Target ionisation energy within a group of single layers

This entry searches 11 single layers for one with an ionisation energy of 5.810 eV, within 0.080 eV. Candidates are calculated one by one with HSE06@PBE in GPAW. Before these calculations, all structures had been relaxed with LDA.

The band gap of each candidate is known from earlier calculations. The table lists them.

| candidate | band gap (eV) |
|---|---|
| MgBr2 | 6.199 |
| BiSbSe3 | 0.991 |
| PtS2 | 2.633 |
| Mg4I5Br3 | 4.725 |
| ZrHfBr2N2 | 3.017 |
| HfS2 | 2.045 |
| BiSbS3 | 1.195 |
| ZrS2 | 2.051 |
| Sb4Te3S3 | 1.095 |
| Sn8TeSe4S3 | 1.080 |
| ZrHfN2Cl2 | 3.381 |

The choice follows a trend seen in earlier results for single layers. There, a larger band gap mostly means a higher ionisation energy.

1. The search starts with PtS2. The result is 6.951 eV.
2. Too high. Next is a crystal with a smaller band gap, Sn8TeSe4S3 at 1.080 eV. Result: 4.221 eV.
3. A straight line through the last two results puts the target at a band gap of about 1.984 eV. Of the candidates left, HfS2 comes nearest, with 2.045 eV. It gives 6.796 eV.
4. Above the target. A smaller band gap is needed, so Sb4Te3S3 comes next, with 1.095 eV. Its result is 5.203 eV.
5. By a straight line through the two latest results, the target lies near a band gap of 1.457 eV. BiSbS3 is closest among the rest, at 1.195 eV, and gives 6.111 eV.

The search ended without a match after five runs. The results so far and the search rule place the wanted band gap between 1.095 eV and 1.195 eV. None of the untried candidates falls in that range. The closest result was that of BiSbS3, with 6.111 eV.